Using CP2K with PBE, we calculate the band gap of 10 crystals that contain magnesium one at a time, until one reaches 1.554 eV within 0.100 eV. Before these calculations, the structures were relaxed with a different method, LDA.

Each candidate comes with a known mean atomic mass, listed here.

| candidate | mean atomic mass (u) |
|---|---|
| MgZn5O6 (P3m1) | 37.3 |
| MgZn5Se6 (P3m1) | 68.8 |
| Mg2HfGeO6 (R3) | 39.6 |
| MgAg4Pt4Pb3 (Pmm2) | 154.8 |
| Mg3Zr3Tl2 (Amm2) | 94.4 |
| Mg3Cd4 (C2/m) | 74.7 |
| Mg5CdTe6 (C2) | 83.3 |
| MgAgPt (Imma) | 109.1 |
| MgZn2CdO4 (P4mm) | 41.4 |
| MgZn5S6 (P3m1) | 45.3 |

Among crystals that contain magnesium, a higher mean atomic mass has mostly gone together with a smaller band gap in earlier results. This helps us decide which candidate to try next. Our starting candidate is Mg2HfGeO6. Its band gap turns out to be 4.288 eV. The result is above the target. We therefore choose a candidate with a higher mean atomic mass, namely MgAgPt at 109.1 u, and obtain 0.000 eV. The last two results give a linear estimate. The target should lie at a mean atomic mass of about 83.9 u. Among those left, Mg5CdTe6 is closest at 83.3 u. It yields 0.385 eV. This is too low, so we turn to a crystal with a lower mean atomic mass: MgZn5S6, whose mean atomic mass is 45.3 u. It gives 2.414 eV. A linear estimate gives a mean atomic mass of about 61.4 u. Among the remaining candidates, MgZn5Se6 comes closest at 68.8 u. It gives 1.553 eV. With this, the target of 1.554 eV is met, and the search among the crystals ends.